# Crystals that contain nitrogen with a target bulk modulus: a computational search

We search 13 crystals that contain nitrogen for a bulk modulus of 147.66 GPa, allowing a tolerance of 7.00 GPa. Each candidate is treated individually with SevenNet at the SevenNet-l3i5 level.

Earlier calculations provide the formation energy for every candidate, as summarised in the following table.

```
candidate    structure  formation energy (eV/atom)
Sc2CuSiN4        P-6m2                     -0.7607
HfNb2N3           C2/m                     -1.2299
ZrAlN2           P-3m1                     -1.0190
AlIn2P2N          Imm2                     -0.2431
Mg3ZnSi4N8        R-3m                     -0.7903
MgCdPb2N4          I-4                      0.3700
ZrMoN2             P-6                     -0.8276
Mg3Zn3W2N8          Pm                     -0.6039
YSc4AlN6          C2/m                     -1.6866
Na3Ga2Tl3N6        P-6                      0.3748
Sc6AsN5           P31m                     -1.5436
TiVCN           P4/mmm                     -1.0315
VAl3N            Pm-3m                      0.1285
```

The choice of the next candidate is informed by earlier results for crystals that contain nitrogen, in which the bulk modulus tends to be lower where the formation energy is higher.

1. Calculation of the bulk modulus of Mg3ZnSi4N8, the first candidate, gives 219.49 GPa.
2. The result being too high, the search proceeds to VAl3N, whose formation energy of 0.1285 eV/atom is higher. It returns 94.27 GPa.
3. From a straight line through the last two results, a formation energy of about -0.2632 eV/atom is expected to meet the target. The remaining candidate nearest to this is AlIn2P2N, at -0.2431 eV/atom, giving 82.47 GPa.
4. The result for AlIn2P2N moved away from the target, contrary to the rule of thumb, indicating that the formation energy is not the only factor. The search continues. With the result too low, Sc2CuSiN4 is selected for its lower formation energy (-0.7607 eV/atom). Its calculated value is 146.76 GPa.

Accordingly, this is the crystal in question, and the search ends here.